Identification of a crystal with a specified bulk modulus among crystals of three elements

Which of 10 crystals of three elements has a bulk modulus of 98.1 GPa, within 10.0 GPa? Candidates were calculated one at a time using rev-vdW-DF2 in CP2K. The table below records the volume per atom of each candidate, as obtained in earlier calculations.

<table>
<tr><th>candidate</th><th>volume per atom (Å³)</th></tr>
<tr><td>HfNbC2 (P4/mmm)</td><td>11.805</td></tr>
<tr><td>ZrTaC2 (R-3m)</td><td>11.860</td></tr>
<tr><td>GeSeS (C2/m)</td><td>21.850</td></tr>
<tr><td>SnSiO4 (F-43m)</td><td>22.692</td></tr>
<tr><td>HfTaGe2 (P4/mmm)</td><td>19.040</td></tr>
<tr><td>Si2GeSn (P-4m2)</td><td>25.044</td></tr>
<tr><td>HfTaC2 (P4/mmm)</td><td>11.567</td></tr>
<tr><td>Li2NiO2 (Immm)</td><td>9.447</td></tr>
<tr><td>Cd2Bi2Se5 (P-3m1)</td><td>26.950</td></tr>
<tr><td>W3MoTe8 (Imm2)</td><td>26.542</td></tr>
</table>

For crystals of three elements, earlier results indicated that the bulk modulus was mostly lower where the volume per atom was larger. The search made use of this.

The first candidate was Cd2Bi2Se5, with a bulk modulus of 43.0 GPa.

Since the value fell short of the target, SnSiO4 was chosen for its smaller volume per atom of 22.692 Å³. The result was 98.4 GPa.

This crystal fulfilled the target, 98.1 GPa, and the search ended after two runs.